So here's the problem: for GaB2PN2 (P3m1), what pressure gives a minimum direct gap of 2.52 eV, to within 0.01 eV? We'll work it out with G0W0@PBE calculations in VASP. We took the structures as relaxed with LDA and then ran the calculations on them. We can only run the calculation at a fixed set of settings, namely 0, 5, 10 and 15 GPa.

So first we try 0 GPa. That gives 2.43 eV.

So the opening run was at the edge of the range, and it gave too low a value. There is no room to go further out, which means every remaining candidate is on one side. We take 5 GPa next and get 2.53 eV. This is close enough to the target of 2.52 eV, and we can stop.